Biaxial strain in the (0001) plane as a control on the band gap of In2SeS (P-3m1)

The aim here is to find the biaxial strain in the (0001) plane at which In2SeS (P-3m1) attains a band gap of 0.50 eV, to within 0.01 eV. The band gap is computed with PBEsol+D3(BJ) in SIESTA. Calculations are available only at the following settings: -0.5, 0, +0.5 and +1 %.

At 0 %, the initial run returns 0.58 eV. This is too high, and a single run does not show which way to go, so a second run is made at -0.5 %. It gives 0.66 eV. A straight line through the last two runs reaches the target at about +0.50 %. The nearest available setting is +0.5 %, which gives 0.50 eV. The value falls within the tolerance, and the search stops here, having used three runs.

For reference, all of these runs are collected in the following table in the order they were made.

| strain (%) | band gap (eV) |
|---|---|
| 0 | 0.58 |
| -0.5 | 0.66 |
| 0.5 | 0.50 |